Objective: the biaxial strain in the (010) plane at which AlGaAsP (Pmm2) has a volume per atom of 20.8 Å³, to within 0.1 Å³. Method: PET-OMAD-S as implemented in UPET 0.3.1. Calculations are available only at the following settings: -2.4, -1.2, 0, +1.2 and +2.4 %.

The first run, at 0 %, gives 21.5 Å³.
The result so far is too high. Given that stretching a crystal usually gives it more volume, -2.4 % is chosen next and yields 20.8 Å³.
This meets the target of 20.8 Å³ within tolerance, and the search stops.